## Finding the biaxial strain in the (0001) plane that gives ZnGaAsS (R3m) the wanted density

Using r2SCAN+D3(BJ)-ATM in the unnamed plane-wave code, we look for the biaxial strain in the (0001) plane at which ZnGaAsS (R3m) reaches a density of 4.84 g/cm³, allowing 0.01 g/cm³ either way. Runs can only be done at the following settings: -1.6, -0.8, 0, +0.8 and +1.6 %.

Starting at 0 %, we get 4.78 g/cm³.

We know that stretching a crystal usually lowers its density. With the current value too low, that points toward -1.6 %, which comes out at 4.89 g/cm³.

A straight line through the last two runs reaches the target at about -0.87 %. The nearest available setting is -0.8 %, which gives 4.84 g/cm³.

The target of 4.84 g/cm³ is met within the tolerance, and the search ends here.